### Matching a target minimum direct gap across crystals of space group R-3m

We search 12 crystals of space group R-3m for one with a minimum direct gap of 0.825 eV, within 0.100 eV, and calculate each candidate in turn with r2SCAN+D3(BJ) in VASP. Previous calculations supply the volume per atom for all candidates. We list them here.

| candidate | volume per atom (Å³) |
|---|---|
| In2Se3 | 25.4 |
| Bi2Te3 | 34.9 |
| Bi2Te2S | 31.8 |
| AlAgO2 | 10.9 |
| BSe | 16.2 |
| ZrO2 | 12.6 |
| BAs | 13.7 |
| GaSe | 24.6 |
| ZrS2 | 23.2 |
| SnSe2 | 26.3 |
| ZrSe2 | 26.2 |
| Ga2S3 | 18.7 |

For crystals of space group R-3m, earlier results link a larger volume per atom to a smaller minimum direct gap in most cases, and we pick candidates accordingly.

Our first calculation, for ZrS2, yields 1.801 eV. We need a lower result, so we take SnSe2, with a larger volume per atom of 26.3 Å³. The calculation gives 0.820 eV. This crystal meets the target of 0.825 eV, so the search ends after two runs.